### Selecting a crystal from films with (110) faces by its maximum atomic spin moment

Among 12 films with (110) faces, a crystal with a maximum atomic spin moment of 3.639 μB is sought, with a tolerance of 0.100 μB. Each candidate is calculated in turn, using PBE in Quantum ESPRESSO 7.5. Earlier calculations give the density of states near the Fermi level of every candidate. These values are collected in the table below.

```json
[
  {"candidate": "NiMoSi(110)", "crystal structure": "half-Heusler", "film": "9.9 Å", "DOS within 0.2 eV of the Fermi level (states/eV per atom)": 1.08},
  {"candidate": "FeRu2Si(110)", "crystal structure": "Heusler", "film": "8.3 Å", "DOS within 0.2 eV of the Fermi level (states/eV per atom)": 0.90},
  {"candidate": "FeCo4(110)", "crystal structure": "I4/mmm", "film": "7.1 Å", "DOS within 0.2 eV of the Fermi level (states/eV per atom)": 1.17},
  {"candidate": "MnNi2Si(110)", "crystal structure": "–", "film": "8 Å, Mn at the surface", "DOS within 0.2 eV of the Fermi level (states/eV per atom)": 0.61},
  {"candidate": "MnNiSb(110)", "crystal structure": "half-Heusler", "film": "4.2 Å", "DOS within 0.2 eV of the Fermi level (states/eV per atom)": 0.68},
  {"candidate": "Ni3Pt2Si(110)", "crystal structure": "–", "film": "12 Å, Si at the surface", "DOS within 0.2 eV of the Fermi level (states/eV per atom)": 1.14},
  {"candidate": "CoNi2Cu(110)", "crystal structure": "P4mm", "film": "5.3 Å", "DOS within 0.2 eV of the Fermi level (states/eV per atom)": 1.48},
  {"candidate": "CoCu2Ag(110)", "crystal structure": "P4/mmm", "film": "7.6 Å", "DOS within 0.2 eV of the Fermi level (states/eV per atom)": 0.74},
  {"candidate": "Fe2CoAu(110)", "crystal structure": "Pmmm", "film": "8.7 Å", "DOS within 0.2 eV of the Fermi level (states/eV per atom)": 1.01},
  {"candidate": "Ta2CoMo(110)", "crystal structure": "Heusler", "film": "4.5 Å", "DOS within 0.2 eV of the Fermi level (states/eV per atom)": 1.30},
  {"candidate": "MnNi2Sn(110)", "crystal structure": "Heusler", "film": "8.6 Å", "DOS within 0.2 eV of the Fermi level (states/eV per atom)": 0.65},
  {"candidate": "Fe(110)", "crystal structure": "bcc", "film": "6.0 Å", "DOS within 0.2 eV of the Fermi level (states/eV per atom)": 1.03}
]
```

Earlier results for films with (110) faces point to a relation between density of states near the Fermi level and maximum atomic spin moment. A higher density of states near the Fermi level mostly comes with a smaller maximum atomic spin moment. The search is guided by this relation. The first candidate is FeCo4(110). Its maximum atomic spin moment comes out as 2.922 μB. Being below the target, this calls for a candidate with a lower density of states near the Fermi level. Fe2CoAu(110), at 1.01 states/eV per atom, gives 2.807 μB. Contrary to expectation, Fe2CoAu(110) lies further from the target. This shows that the density of states near the Fermi level alone does not decide the outcome. A result that is too low calls for a lower density of states near the Fermi level. The candidate FeRu2Si(110) has 0.90 states/eV per atom. It yields 3.000 μB. Since the result is too low, CoCu2Ag(110) is chosen next for its lower density of states near the Fermi level of 0.74 states/eV per atom. It yields 1.817 μB. The result for CoCu2Ag(110) runs against the expected trend. Thus the density of states near the Fermi level is not the only factor. Since the result is too low, MnNi2Si(110) is chosen next for its lower density of states near the Fermi level of 0.61 states/eV per atom. It yields 3.642 μB. The result meets the target of 3.639 μB within the tolerance. This crystal is the one sought, and the search ends after five runs.